We screen 11 crystals that contain lead for an effective electron mass of 0.732 mₑ, allowing 0.020 mₑ, with sequential PBEsol calculations in GPAW. We list the minimum direct gap of all candidates, taken from earlier calculations, in the table below.

| candidate | structure | minimum direct gap (eV) |
|---|---|---|
| MgHfTiPbO6 | F-43m | 1.79 |
| BaPbS2 | R-3m | 1.67 |
| PbTe | P6_3/mmc | 0.98 |
| PbF2 | P2_12_12_1 | 4.20 |
| CsPbBrCl2 | P4/mmm | 1.45 |
| Ba2ZrPbO6 | Fm-3m | 2.46 |
| Ti2SnPb3O9 | P4/mmm | 1.71 |
| Cs2SnPbBr2Cl4 | I4/mmm | 0.79 |
| BaTi2PbO6 | Pmm2 | 2.11 |
| RbPbIBrCl | Pmmm | 1.16 |
| Ba3ZrPb2O9 | P-3m1 | 1.12 |

Among crystals that contain lead, earlier results indicate that the minimum direct gap and the effective electron mass mostly rise together, with a larger minimum direct gap pointing to a larger effective electron mass. This guides the search. The first candidate is RbPbIBrCl, whose effective electron mass comes out at 0.155 mₑ. Since the result is too low, the next candidate has a larger minimum direct gap. Ba2ZrPbO6 (2.46 eV) gives 0.373 mₑ. To bring the value up, we move to PbF2, which has a larger minimum direct gap (4.20 eV). Its result is 0.719 mₑ. This crystal fulfils the criterion, which concludes the search.